## The Debye temperature across crystals of the CsCl type: a search for a set value

The aim is to identify, among 11 crystals of the CsCl type, a crystal whose Debye temperature is 534 K within 10 K. Candidates are calculated sequentially with LDA, using SIESTA. Values of volume per atom for the candidates, as obtained in earlier calculations, are collected below.

```
candidate  volume per atom (Å³)
ZrRu                       16.6
AlPd                       13.8
GaPd                       14.1
TaFe                       13.5
InNi                       14.5
AlRu                       12.9
CaPd                       19.7
AuSn                       20.6
YRh                        18.9
PtSn                       18.1
LiMg                       19.0
```

Among crystals of the CsCl type, a larger volume per atom has in earlier results mostly gone with a lower Debye temperature, and the choice is made accordingly.

The first candidate is TaFe, with a calculated Debye temperature of 310 K. The result is too low. The next candidate therefore has a smaller volume per atom: AlRu, at 12.9 Å³, which gives 539 K. This lies within the tolerance, which identifies this crystal as the one sought.